For 13 crystals of four elements, the aim is to find one with a transverse speed of sound of 5.249 km/s (tolerance 0.100 km/s). The transverse speed of sound was obtained one candidate at a time, using PET-OMat-S in UPET 0.3.1.

For each candidate, the mean atomic mass is already available:

```json
[
  {"candidate": "W2MoSi4Ge2", "structure": "C2", "mean atomic mass (u)": 80.1},
  {"candidate": "InHgPSe", "structure": "R3m", "mean atomic mass (u)": 106.3},
  {"candidate": "HfMn3Fe3Si6", "structure": "P2", "mean atomic mass (u)": 52.3},
  {"candidate": "ZrTi2Nb2N5", "structure": "Cm", "mean atomic mass (u)": 44.3},
  {"candidate": "Al2In4Sb3As3", "structure": "Cm", "mean atomic mass (u)": 91.9},
  {"candidate": "Sr4Ca4GeSn3", "structure": "Pm", "mean atomic mass (u)": 78.3},
  {"candidate": "CdSnSeO2", "structure": "P4/mmm", "mean atomic mass (u)": 68.4},
  {"candidate": "LiAgOs2O6", "structure": "R32", "mean atomic mass (u)": 59.1},
  {"candidate": "CuIrWMo", "structure": "Pmm2", "mean atomic mass (u)": 133.9},
  {"candidate": "Zn4Hg2SeS5", "structure": "P3m1", "mean atomic mass (u)": 75.2},
  {"candidate": "Pd2Pt3RuSi3", "structure": "Amm2", "mean atomic mass (u)": 109.3},
  {"candidate": "Ti2NbC2N", "structure": "I4mm", "mean atomic mass (u)": 37.8},
  {"candidate": "NiCuAg2Sn2", "structure": "Immm", "mean atomic mass (u)": 95.9}
]
```

For crystals of four elements, earlier results show that a higher mean atomic mass mostly goes with a lower transverse speed of sound. This was used to guide the choice. A first calculation for CdSnSeO2 yields 2.583 km/s. To bring the result up, Ti2NbC2N was tried, having a lower mean atomic mass of 37.8 u. It gives 5.272 km/s. This crystal meets the tolerance and is the one that was looked for.